For In2Ag2Au3Sn2 (Imm2), the volume per atom depends on biaxial strain in the (100) plane. The aim is a value of 23.37 Å³, within 0.02 Å³. The calculations are done with PBE in VASP. The settings at which a calculation may be performed are restricted to -2.25, -1.5, -0.75 and 0 %.

At 0 %, the first run yields 23.72 Å³. So far the result was too high. It is known that stretching a crystal usually gives it more volume. That pointed to -0.75 % as the next setting. The run gave 23.61 Å³. Draw a straight line through the last two results. It meets the target near -2.39 %. The closest setting is -2.25 %, which gives 23.36 Å³. The target is met within the tolerance. That ends the search after three runs.

The next table gathers the runs. Each row is one run, in the order it was made.

```json
[
  {"strain (%)": 0, "volume per atom (Å³)": 23.72},
  {"strain (%)": -0.75, "volume per atom (Å³)": 23.61},
  {"strain (%)": -2.25, "volume per atom (Å³)": 23.36}
]
```